# Search among crystals of three elements for a set minimum direct gap

Target: a minimum direct gap of 1.4 eV, within 0.2 eV, for one of 10 crystals of three elements. Calculations are done one at a time with HSE06 in the unnamed plane-wave code. Before these calculations, all structures had been relaxed using PBEsol. Known mean atomic masses of the candidates:

\begin{tabular}{lr}
\hline
candidate & mean atomic mass (u) \\
\hline
NaInTe2 (I4/mcm) & 98 \\
ZrSiO4 (C2/m) & 31 \\
MnGa2O4 (spinel) & 37 \\
Mg2TiO4 (spinel) & 23 \\
Zr3HfO8 (Pm-3m) & 48 \\
Ga2InN3 (Imm2) & 49 \\
NbBiO4 (Cmmm) & 61 \\
MgZnSe2 (R3m) & 62 \\
Cd4Se3S (Cm) & 90 \\
Sc3GaP4 (Cm) & 41 \\
\hline
\end{tabular}

Earlier results for crystals of three elements show that those with a higher mean atomic mass mostly have a smaller minimum direct gap. This guides the choice. Run 1 is Zr3HfO8. Result: 5.0 eV. To bring the value down, NaInTe2 is chosen (mean atomic mass 98 u, higher). Result: 1.5 eV. It meets the target of 1.4 eV. This is the crystal sought.